### A search of crystals that contain vanadium for a given mean nearest-neighbour distance

This experiment searches 14 crystals that contain vanadium for a mean nearest-neighbour distance of 1.7569 Å, allowing 0.0400 Å either way. Each candidate is calculated separately with PBE, using VASP. The table gives the known mean atomic mass of all candidates.

```
candidate	structure	mean atomic mass (u)
VNiSi	P-62m	46
VBi2PO8	I-4	52
VS2	I-42d	38
VW	P4/mmm	117
TaV2MoCN3	P3m1	54
HfTaV2Si4	Pmmm	72
VNi2Pb	Heusler	94
TiVW2N2	Imm2	82
VGeO4	Cmmm	31
VCr3Te6	R-3	97
ScV2IN2	P-6m2	50
BaSrVSnO6	P3m1	49
V2CuO6	C2/m	29
VPtIrRe	Pmm2	156
```

A guide for the search comes from earlier results for crystals that contain vanadium. Within this group, a higher mean atomic mass mostly goes with a larger mean nearest-neighbour distance. We start with VS2. Its mean nearest-neighbour distance comes out as 2.2144 Å. Since the value is too high, the next crystal should have a lower mean atomic mass. The choice is V2CuO6, at 29 u, and it yields 1.7439 Å. With this the search is complete. This crystal meets the target of 1.7569 Å within the tolerance.